## Adjustment of pressure to reach the required mean nearest-neighbour distance of IrSn2 (fluorite)

For IrSn2 (fluorite), the pressure is varied until the mean nearest-neighbour distance equals 2.785 Å within 0.001 Å. Each run is a PET-OMat-S calculation in UPET 0.3.1. Only the settings 0, 1, 2 and 3 GPa can be run.

The first run, at 2 GPa, gives 2.769 Å.

Value so far: too low. Known behaviour: pressure usually brings the atoms closer together. Next setting: 0 GPa, result 2.785 Å. This satisfies the tolerance, so no further runs are needed. Total: two runs.